We want the thickness of a film with (100) faces at which TaWN2 (Imm2) has a density of states near the Fermi level of 0.49 states/eV per atom. A deviation of up to 0.02 states/eV per atom is acceptable. The calculations use vdW-DF in SIESTA. Before these calculations, all structures had been relaxed with PBE. Runs are available only at 4.4, 5.8, 7.3 and 8.8 Å.

The search starts at 5.8 Å, which gives 0.63 states/eV per atom. This value is too high. One run does not show which way to go. So a second run is made at 8.8 Å, and it gives 0.36 states/eV per atom. Between 5.8 Å and 8.8 Å the value crosses the target. So we choose 7.3 Å next, which gives 0.49 states/eV per atom. The target was 0.49 states/eV per atom. This result lies within the tolerance, so we stop after three runs.